Target band gap for GaN (wurtzite), varying the shear strain between [1-100] and [0001]

Target: a band gap of 3.204 eV for GaN (wurtzite), within 0.006 eV, to be reached by adjusting the shear strain between [1-100] and [0001]. Runs use HSE06@PBE in GPAW 26.7.0. Geometries come from an earlier relaxation with PBEsol. We can run at 0, +1.5, +3 and +4.5 %, nothing in between.

First run at +4.5 % gives 3.079 eV. Since the first run was at the end of the range and already came out too low, the search can move in one direction only. +3 % gives 3.129 eV.

The last change moved toward the target without reaching it, so 0 % is next and gives 3.208 eV. The search ends with this run, as the result lies within the tolerance. By interpolation between the runs, the setting for exactly 3.204 eV is about +0.15 %.